Among 16 crystals that contain hafnium, one with a volume per atom of 26.42 Å³, within 0.60 Å³, is sought. Candidates are calculated one at a time with PBE+D3(BJ) in the unnamed code. Each candidate's mean atomic mass is known beforehand and listed below.

```
candidate,structure,mean atomic mass (u)
Hf2Se3S,C2/m,104
HfPt2Se6,C2/m,116
ZrHf3P4I4,P3m1,105
HfBr2F2,Cmmm,75
ZrHfSn2S8,Pm,64
Zr2HfTaS8,P2,67
Hf2SeS3,P3m1,89
HfSnSe4,P3m1,102
Hf2AlPd3Cl2,I-4m2,97
HfTaSi2O8,C2/m,45
HfWSi2O8,C2/m,46
ZrHf2PtS8,P-1,75
Hf4PtSe2S8,Cm,88
HfTi2GeO8,Pmm2,40
HfSn3Se2S6,C2/m,74
Sr2ZrHfO6,P4/mmm,54
```

Earlier results for crystals that contain hafnium show that a higher mean atomic mass mostly goes with a larger volume per atom. This guides the choice among the candidates.

First candidate: HfSnSe4, giving 25.28 Å³.

This is too low, so a crystal with a higher mean atomic mass comes next: ZrHf3P4I4, with 105 u. It gives 26.20 Å³.

The value falls inside the tolerance, so the search stops with this crystal.